### Finding the biaxial strain in the (100) plane at which WMo3N4 (C2/m) reaches a target volume per atom

Using VASP with PBEsol, we search for the biaxial strain in the (100) plane that gives WMo3N4 (C2/m) a volume per atom of 10.17 Å³, accepting any result within 0.03 Å³ of this value. Within the present set of calculations, the setting can take only the values -2.4, -1.2, 0, +1.2 and +2.4 %, and values in between are not accessible.

Starting at +1.2 %, we obtain 10.01 Å³.

As the current result is too low and stretching a crystal usually gives it more volume, the search continues on the side this indicates, with +2.4 %. That run gives 10.18 Å³.

This lies within the tolerance around the target of 10.17 Å³, so the search ends here after two runs.

If the runs are interpolated, the setting at which the value is exactly 10.17 Å³ comes to about +2.33 %.